## Selecting from crystals that contain nitrogen by density

Of 13 crystals that contain nitrogen, the aim was to identify one with a density of 7.125 g/cm³, to within 0.300 g/cm³. The density was obtained with HSE06 in the unnamed plane-wave code, candidate by candidate.

Each candidate's mean atomic mass was available in advance and is shown in the table below.

<table>
<tr><th>candidate</th><th>structure</th><th>mean atomic mass (u)</th></tr>
<tr><td>Ga3BP3N</td><td>Cm</td><td>40.9</td></tr>
<tr><td>HfTiCN</td><td>R3m</td><td>63.1</td></tr>
<tr><td>TiNb2CN2</td><td>I4/mmm</td><td>45.6</td></tr>
<tr><td>CaZrN2</td><td>R-3m</td><td>39.8</td></tr>
<tr><td>CuAg2C3S3N3</td><td>Cm</td><td>37.8</td></tr>
<tr><td>Ti3N</td><td>P6_322</td><td>39.4</td></tr>
<tr><td>CdHgC2N4</td><td>P-3m1</td><td>49.1</td></tr>
<tr><td>NbAuN2</td><td>R-3m</td><td>79.5</td></tr>
<tr><td>Ga5As2PN2</td><td>R3m</td><td>55.7</td></tr>
<tr><td>AgAsN2</td><td>I-42d</td><td>52.7</td></tr>
<tr><td>Ta5Mo3N8</td><td>Amm2</td><td>81.5</td></tr>
<tr><td>AgCSN</td><td>R3m</td><td>41.5</td></tr>
<tr><td>ZrHfNb2N4</td><td>P3m1</td><td>63.9</td></tr>
</table>

Earlier results for crystals that contain nitrogen showed that those with a higher mean atomic mass mostly had a higher density, and this guided the choice of candidates.

Starting with Ti3N, the density was found to be 4.824 g/cm³.

Since the result was too low, the next candidate was chosen with a higher mean atomic mass. This was AgAsN2 (52.7 u), which gave 6.864 g/cm³.

This crystal therefore matched the target of 7.125 g/cm³, and the search was complete after two runs.